Which of 13 crystals that contain nitrogen has a band gap of 0.465 eV, within 0.100 eV? To find out, we calculate the band gap of one candidate after another with PBEsol in GPAW. Before these calculations, all structures were relaxed with rev-vdW-DF2.

Each candidate's mean atomic mass, which is known beforehand, is given below.

| candidate | structure | mean atomic mass (u) |
|---|---|---|
| BaSiN2 | P-6m2 | 48 |
| AlB3N4 | Pm | 14 |
| Al2B2PN3 | Pmm2 | 19 |
| AlBN2 | P3m1 | 16 |
| B8SbN7 | Fmm2 | 19 |
| NiPb2N2 | I4/mmm | 100 |
| In3B5N8 | Pmm2 | 32 |
| Al2PN | P-6m2 | 25 |
| SiGeN2 | P-6m2 | 32 |
| InBN2 | P3m1 | 38 |
| BN | P-6m2 | 12 |
| Ge2NF | Aem2 | 45 |
| SrSiN2 | P-6m2 | 36 |

In earlier results for crystals that contain nitrogen, crystals with a higher mean atomic mass were mostly found to have a smaller band gap. This is taken into account when selecting the next candidate.

A first calculation, for InBN2, yields 0.000 eV. This is too low, so a crystal with a lower mean atomic mass is next: In3B5N8, whose mean atomic mass is 32 u. It gives 0.312 eV. To bring the value up, we go to a lower mean atomic mass. The candidate Al2PN, at 25 u, gives 0.373 eV. Since this is within the tolerance of the target, no further crystals need to be examined.